**Screening crystals of three elements by band gap**

This entry searches 15 crystals of three elements for one with a band gap of 4.03 eV, allowing 0.20 eV. I calculate candidates in turn with G0W0@PBE, using VASP. These calculations start from structures relaxed earlier with PBEsol. The candidates and their known mean atomic masses are:

| candidate | mean atomic mass (u) |
|---|---|
| BaMgGe (half-Heusler) | 78.1 |
| HfPdSn (half-Heusler) | 134.5 |
| NaPN2 (I-42d) | 20.5 |
| KNaH2 (P4/mmm) | 16.0 |
| AlIn2N3 (Immm) | 49.8 |
| Si2SnC3 (Cmc2_1) | 35.2 |
| LiIO3 (P6_3) | 36.4 |
| BaCu2S2 (I4/mmm) | 65.7 |
| ZrSiO4 (I4_1/a) | 30.6 |
| Rb2TiCl6 (Fm-3m) | 47.9 |
| V2Zn2O7 (C2/m) | 31.3 |
| In3AsP2 (Imm2) | 80.2 |
| ZnSO4 (F-43m) | 26.9 |
| YInN2 (P3m1) | 57.9 |
| RuSO (Pmn2_1) | 49.7 |

The choice is guided by earlier results for crystals of three elements. In these, crystals with a higher mean atomic mass mostly have a smaller band gap.

LiIO3 is calculated first and gives 4.99 eV.

That is too high, so the next candidate should have a higher mean atomic mass: Rb2TiCl6, with 47.9 u. It gives 4.80 eV.

Since the value is too high, a higher mean atomic mass is needed. YInN2 has 57.9 u and gives 1.07 eV.

A straight line through the last two results puts the target at a mean atomic mass of about 50.0 u. Of those left, AlIn2N3 comes nearest (49.8 u). It gives 1.70 eV.

Below target. The next choice is RuSO, with a lower mean atomic mass of 49.7 u, giving 1.99 eV.

Summary after five runs: the search found no crystal. With 4.03 eV as the target, the search rule and the results in hand place the wanted mean atomic mass between 47.9 u and 49.7 u, and no remaining candidate has a value there. The closest result was 4.80 eV, for Rb2TiCl6.